Finding the strain along [1-100] under uniaxial stress that gives Li2NbPS6 (R3) a target minimum direct gap

At which strain along [1-100] under uniaxial stress does Li2NbPS6 (R3) attain a minimum direct gap of 2.389 eV, within 0.006 eV? PBE0@PBE calculations in GPAW address this. The structures used here come from relaxations with PBE+D3(BJ). Runs are available at -1, 0, +1 and +2 % and at no intermediate values.

We start at 0 % and obtain 2.318 eV.

This is too low, and one run does not indicate the direction, so a second run at +2 % follows. It gives 2.388 eV.

This lies within the tolerance of the target, so the search ends after two runs.